**Finding the share of Cl replaced by I at which RbCl (rock salt) attains a chosen transverse speed of sound**

Using PBEsol in VASP, I searched for the share of Cl replaced by I at which the calculated transverse speed of sound of RbCl (rock salt) equals 1.388 km/s to within 0.030 km/s. Calculations can be carried out only at the following settings: 0, 25, 50, 75 and 100 %.

The first run, at 25 %, gave 1.535 km/s.

The result is too high, but one point cannot show the direction of change, so I added a run at 0 %. This gave 1.712 km/s.

A linear estimate from the last two runs places the target near 46 %. I therefore ran at 50 %, the closest setting available, and obtained 1.402 km/s.

With 1.402 km/s at 50 %, the target of 1.388 km/s is met after three runs in total.

Below, each of the runs described above appears in the order in which I performed it.

| share replaced (%) | transverse speed of sound (km/s) |
|---|---|
| 25 | 1.535 |
| 0 | 1.712 |
| 50 | 1.402 |